Which of 10 crystals of space group Pm that contain sulfur has a minimum optical phonon frequency of 40.2 cm⁻¹, within 1.0 cm⁻¹? We calculated the minimum optical phonon frequency one candidate at a time with PET-OMat-S in UPET. Below, each candidate is shown with its known mean atomic mass.

| candidate | mean atomic mass (u) |
|---|---|
| Nb2GaCoS2 | 63.1 |
| PtGe3Te2SeS | 97.4 |
| GaAuTeS | 106.6 |
| Mg2BeCd2HgS6 | 56.3 |
| Cd3PbSe2S2 | 95.8 |
| Cd4Te2SeS | 102.0 |
| FeGe3Te2SeS | 80.0 |
| ZnHg5Se5S | 124.6 |
| MgHg3S4 | 94.3 |
| BaCa7Zn4S12 | 44.3 |

In earlier results for crystals of space group Pm that contain sulfur, the minimum optical phonon frequency was mostly lower where the mean atomic mass was higher. The search uses this as a guide.

1. Starting with Cd4Te2SeS, we obtain 25.0 cm⁻¹.
2. This is too low, so we turned to a crystal with a lower mean atomic mass: MgHg3S4, whose mean atomic mass is 94.3 u, gives 25.8 cm⁻¹.
3. As this falls short of the target, we moved to FeGe3Te2SeS, a crystal with a lower mean atomic mass (80.0 u), which gives 15.1 cm⁻¹.
4. The outcome for FeGe3Te2SeS runs against the rule of thumb, showing that the mean atomic mass does not account for everything. The search continued. Since the result is too low, we chose Mg2BeCd2HgS6, whose mean atomic mass is lower at 56.3 u, and obtained 27.1 cm⁻¹.
5. Since the result is too low, we chose BaCa7Zn4S12, whose mean atomic mass is lower at 44.3 u, and obtained 40.6 cm⁻¹.

With this the target of 40.2 cm⁻¹ is met within the tolerance, and this crystal is the answer.